A mean nearest-neighbour distance of 2.060 Å, within 0.040 Å, is wanted from one of 12 crystals of space group P4/m. Calculations with SevenNet-l3i5 in SevenNet test the candidates one after another. The candidates and their known mean atomic mass are as follows.

| candidate | mean atomic mass (u) |
|---|---|
| FeCoMo4B4 | 54 |
| Li2TaPO6 | 32 |
| MnFeW4B4 | 89 |
| Sr4Ta2AlGaO12 | 50 |
| Li2TaVO6 | 34 |
| Cs2GeSnI6 | 122 |
| Tl12Br8NF | 142 |
| Fe2CoNi2 | 58 |
| MnFeMo4B4 | 54 |
| Li2TaNbO6 | 38 |
| ReMoS6 | 59 |
| Na2TaNbO6 | 42 |

Earlier results on crystals of space group P4/m show mean atomic mass and mean nearest-neighbour distance rising together in most cases. So a higher mean atomic mass points to a larger mean nearest-neighbour distance.

We start with Cs2GeSnI6, which gives 3.249 Å.

This lies above the target. We move to a lower mean atomic mass and pick Li2TaVO6 (34 u). It gives 1.996 Å.

With a straight line through the last two results, we expect the target near a mean atomic mass of 38 u. We take Li2TaNbO6 (38 u) and get 2.072 Å.

That matches the target of 2.060 Å. The search ends here.